Among 9 crystals that contain sulfur, one with a minimum direct gap of 3.402 eV within 0.100 eV is sought. PBEsol+SOC calculations in GPAW treat one candidate at a time. The crystal structures were relaxed beforehand with r2SCAN. The candidates and their mean atomic masses, known in advance:

```
candidate  structure  mean atomic mass (u)
TiSn3S8         R-3m                  55.0
PtS         P4_2/mmc                 113.6
LiAlS2         I-42d                  24.5
AlAuS2         I-42d                  72.0
AlAgSiS4         I-4                  41.6
NaAlS2         I-42d                  28.5
NbCu3S4        I-42m                  51.5
LiAuH2S2          Pm                  45.0
NaScS2          R-3m                  33.0
```

The candidates are crystals that contain sulfur. Earlier results for crystals that contain sulfur indicate that a higher mean atomic mass mostly comes with a smaller minimum direct gap, and this guides which candidate is tried. PtS comes first and gives 0.271 eV. This is too low, so a crystal with a lower mean atomic mass is next: NbCu3S4, with 51.5 u. It gives 0.439 eV. The next candidate, LiAlS2, has a lower mean atomic mass of 24.5 u and gives 3.413 eV. This matches the target of 3.402 eV within the tolerance, so the crystal is the one looked for.